## Determination of the strain along [001] under uniaxial stress that gives Pb4Se3S (P4/mmm) a prescribed maximum zone-centre phonon frequency without LO shift

This entry determines the strain along [001] under uniaxial stress at which Pb4Se3S (P4/mmm) attains a maximum zone-centre phonon frequency without LO shift of 168.0 cm⁻¹, within a tolerance of 2.0 cm⁻¹. The calculations use PBE and were run in CP2K 2026.2. Calculations can be performed only at the following settings: -4.5, -3, -1.5 and 0 %.

A first calculation at -1.5 % yields 180.7 cm⁻¹. This is too high. Since a single run does not show in which direction to proceed, a second run is made at -4.5 %. It gives 211.6 cm⁻¹.

A linear estimate from the last two results places the target near -0.3 %. The run is therefore made at 0 %, the closest setting available, and yields 167.0 cm⁻¹. The result is thus close enough to the target, and the search is complete after three runs.